### Searching crystals that contain gold for a target shear modulus

We look for a crystal among 12 crystals that contain gold whose shear modulus is 19.1 GPa, to within 2.0 GPa. Candidates are calculated one by one with MACE-MPA-0 in MACE. Earlier calculations provide the volume per atom for all candidates. They are collected here.

| candidate | structure | volume per atom (Å³) |
|---|---|---|
| Au6Pt6WMo3 | I4mm | 16.7 |
| K5NaAu2O2 | I4/mmm | 27.6 |
| CeAuBiSb | Pmm2 | 26.1 |
| Ca2GaAuO4 | P4/mmm | 13.5 |
| AgAuBi2 | Immm | 26.4 |
| Fe2Ni3Au3 | P-4m2 | 14.0 |
| SmYAu2Bi4 | P4mm | 27.1 |
| Au3PdSn4 | P-3m1 | 23.0 |
| Mn2Au3Ir3 | P-4m2 | 15.6 |
| AlIn2AuSb4 | P-4m2 | 32.9 |
| AuRhSn2 | P-3m1 | 21.3 |
| V8Au | I4/mmm | 13.8 |

In earlier results for crystals that contain gold, the shear modulus was mostly lower when the volume per atom was larger. The next candidate is chosen with this in mind.

1. The first candidate is AuRhSn2, whose shear modulus comes out at 28.4 GPa.
2. The value is too high, which points to a larger volume per atom. The next choice, CeAuBiSb at 26.1 Å³, yields 30.1 GPa.
3. This did not go as the rule of thumb suggested: CeAuBiSb is further from the target. The volume per atom is only part of the picture, so we continue. Since the result exceeds the target, the next choice is K5NaAu2O2, whose volume per atom of 27.6 Å³ is larger. It yields 12.0 GPa.
4. Drawing a straight line through the last two results, we expect the target near a volume per atom of 27.0 Å³. SmYAu2Bi4, with 27.1 Å³, is the nearest remaining candidate and gives 17.4 GPa.

That matches the target of 19.1 GPa, so this crystal is the one sought.